For SrAlSiH (P3m1), the aim was to find the share of Sr replaced by Ba at which the entropy at 298 K came to 22.7 J/(K·mol of atoms), to within 0.1 J/(K·mol of atoms). This was done by calculations with PBEsol, using Quantum ESPRESSO 7.5. Only the settings 0, 33.3, 66.7 and 100 % were open to calculation.

At 100 %, the first calculation yielded 23.7 J/(K·mol of atoms). The first run used the extreme setting at one end of the available range, and its value was already too high. Only settings on one side of it could therefore bring the value down, and the next run used 66.7 %, which gave 23.2 J/(K·mol of atoms).

A linear estimate from the last two runs placed the target near 33 %. The run was made at the nearest available setting, 33.3 %, and gave 22.7 J/(K·mol of atoms). It fell within the tolerance, so the search stopped at this point.